**Finding the strain along [001] under uniaxial stress that gives MgCd2HgTe4 (Cm) the uniaxial stress we want**

For MgCd2HgTe4 (Cm), we look for the strain along [001] under uniaxial stress that brings the uniaxial stress to -0.9 GPa, within 0.1 GPa. Each run uses PBEsol in GPAW. Here the calculations cover -2.4, -1.2, +1.2 and +2.4 % and no other settings.

Running first at +1.2 %, we get 0.5 GPa.

Right now we are too high. Here the physics helps: more stretching needs more tensile stress. That points us to -1.2 %, which gives -0.4 GPa.

The linear estimate from the last two runs puts the target at about -2.5 %. So we go to -2.4 %, the nearest setting we have, which gives -0.9 GPa.

We are within the tolerance now, so we can stop. In total it takes three runs.